The aim is to find, among 12 films that contain arsenic, a crystal with an ionisation energy of 3.9 eV, allowing 0.1 eV. Calculations with r2SCAN in the unnamed plane-wave code are done for one candidate after another. As a starting point, the following table gives the mean nearest-neighbour distance of each candidate, taken from earlier calculations.

| candidate | crystal structure | film | mean nearest-neighbour distance (Å) |
|---|---|---|---|
| Ga5As2P3(11-20) | R3m | 5.9 Å | 2.357 |
| GaInAsP(010) | Cm | 6.2 Å | 2.432 |
| BaMg2As2(11-20) | P-3m1 | 6.7 Å | 2.760 |
| AlGaAsN(11-20) | P3m1 | 7.2 Å | 1.993 |
| GaInBiAs(11-20) | R3m | 8.8 Å | 2.564 |
| Zn2CuAs2O8(001) | P-1 | 12.6 Å | 1.745 |
| AlGa4As5(11-20) | R3m | 4.0 Å | 2.387 |
| SrMg2As2(10-11) | P-3m1 | 16.9 Å | 2.754 |
| Ga3AsN2(010) | Cmc2_1 | 8.9 Å | 1.982 |
| Al3As2P(11-20) | P3m1 | 9.9 Å | 2.388 |
| AlInBiAs(11-20) | R3m | 11.2 Å | 2.566 |
| BAs(110) | zinc blende | 15.2 Å | 2.049 |

The choice of candidates is guided by earlier results for films that contain arsenic, in which a larger mean nearest-neighbour distance usually came with a lower ionisation energy.

1. A first calculation on Ga3AsN2(010) yields 5.4 eV.
2. As the value is too high, the next candidate should have a larger mean nearest-neighbour distance. For GaInAsP(010), with 2.432 Å, the calculation gives 5.6 eV.
3. Contrary to the expected tendency, GaInAsP(010) lies further from the target. The mean nearest-neighbour distance alone does not decide the outcome, and we continue. Being above the target, this result leads us to BaMg2As2(11-20), which has a larger mean nearest-neighbour distance of 2.760 Å. The calculation returns 3.9 eV.

Since this result falls within the tolerance, this is the crystal that was sought, found after three runs.